The question was which of 12 crystals of space group R-3 reaches a minimum direct gap of 6.279 eV within 0.200 eV, and we answered it by calculating one candidate at a time with HSE06 in the unnamed plane-wave code. Earlier calculations give the formation energy of each candidate, listed below.

```json
[
  {"candidate": "MgZrF6", "formation energy (eV/atom)": -3.879},
  {"candidate": "CaGeO3", "formation energy (eV/atom)": -2.302},
  {"candidate": "CdPbO3", "formation energy (eV/atom)": -0.915},
  {"candidate": "In2CdSiO6", "formation energy (eV/atom)": -1.744},
  {"candidate": "Y2ZnNiO6", "formation energy (eV/atom)": -2.351},
  {"candidate": "HfCdO3", "formation energy (eV/atom)": -2.591},
  {"candidate": "Lu2CdSiO6", "formation energy (eV/atom)": -2.795},
  {"candidate": "Ba2LaTaO6", "formation energy (eV/atom)": -3.193},
  {"candidate": "MgZrO3", "formation energy (eV/atom)": -3.214},
  {"candidate": "MgHfF6", "formation energy (eV/atom)": -3.895},
  {"candidate": "Sr2ScBiO6", "formation energy (eV/atom)": -2.481},
  {"candidate": "ZnGeO3", "formation energy (eV/atom)": -1.641}
]
```

For crystals of space group R-3, earlier results show a smaller minimum direct gap mostly where the formation energy is higher, so this trend guides the search. We started with HfCdO3, which gives 4.721 eV. This is too low, so we turned to a crystal with a lower formation energy: Ba2LaTaO6, whose formation energy is −3.193 eV/atom, gives 5.298 eV. Too low, so a lower formation energy was needed next. MgZrF6, with a formation energy of −3.879 eV/atom, yields 9.217 eV. A linear estimate from the last two results points to a formation energy of about −3.365 eV/atom. Among those left, MgZrO3 (−3.214 eV/atom) is closest, with a result of 6.342 eV. That is close enough to the target, 6.279 eV, and the search ends with this crystal after four runs.